Calculations with PET-OMAD-S in UPET 0.3.1 serve to locate the share of Pt replaced by Sn at which In2Pt (antifluorite) reaches a lattice parameter a of 6.445 Å, within 0.007 Å. Only the settings 0, 6.25, 12.5 and 25 % were available for the runs.

The first run, at 6.25 %, gives 6.408 Å.

A second run at 0 % is needed, because the value is too low and one point alone does not show the direction. It gives 6.374 Å.

A straight line through the last two runs reaches the target at about 13.1 %. The nearest available setting is 12.5 %, which gives 6.441 Å.

Here the target of 6.445 Å is met within the tolerance, after three runs in total.